Target minimum direct gap of MgZn2O3 (Cm) and the corresponding biaxial strain in the (100) plane

Calculations with mBJ in VASP were used to find the biaxial strain in the (100) plane at which MgZn2O3 (Cm) attains a minimum direct gap of 3.13 eV, within 0.01 eV. The geometries were taken from an earlier relaxation with r2SCAN. The settings available for the runs are limited to 0, +1.2, +2.4 and +3.6 %.

At +2.4 %, the first calculation yielded 3.20 eV.

The result exceeds the target. Since one run cannot indicate the direction, a further run was made at +3.6 %, which yielded 3.13 eV. With this, the target was reached to within the tolerance after two runs in total.